We want to find the shear strain between [110] and [001] at which WSi2 (I4/mmm) has a mean nearest-neighbour distance of 2.575 Å, give or take 0.001 Å. The runs use r2SCAN+rVV10 in VASP. Calculations are possible at 0, +1.5, +3 and +4.5 %, and at no other settings.

The first run, at 0 %, gives 2.585 Å. With the first run at the end of the range already too high, every remaining candidate lies on one side. The workflow picks +3 % and obtains 2.575 Å. The result falls within the tolerance, which completes the search.